### Finding a crystal with a given effective hole mass among crystals of space group Cm

The question is which of 11 crystals of space group Cm has an effective hole mass of 0.16 mₑ within 0.02 mₑ. To answer it, we calculate the effective hole mass with r2SCAN in VASP 6.6.1, taking the candidates one by one.

The following table summarises the minimum direct gap for all candidates, as obtained in earlier calculations.

```
candidate   minimum direct gap (eV)
ScAl2GaSb4                     1.03
Mg2SeS                         3.59
La3AlO6                        3.67
ZnCd6Te6Se                     1.11
Cd6HgTe6Se                     0.78
GaB4As5                        0.99
AlIn5As6                       0.40
Cd5HgS6                        1.19
Al3SbAsP                       1.16
AlGa2In2P5                     1.83
Si7GeC8                        2.66
```

For crystals of space group Cm, earlier results suggest that the minimum direct gap and the effective hole mass tend to rise together: a larger minimum direct gap mostly comes with a larger effective hole mass. This helps us choose among the candidates.

The search opens with GaB4As5, whose calculated effective hole mass is 0.23 mₑ. Since the result is too high, Cd6HgTe6Se comes next. Its minimum direct gap of 0.78 eV is smaller. The calculation gives 0.17 mₑ. This crystal thus meets the target of 0.16 mₑ within the tolerance, and the search is complete after two runs.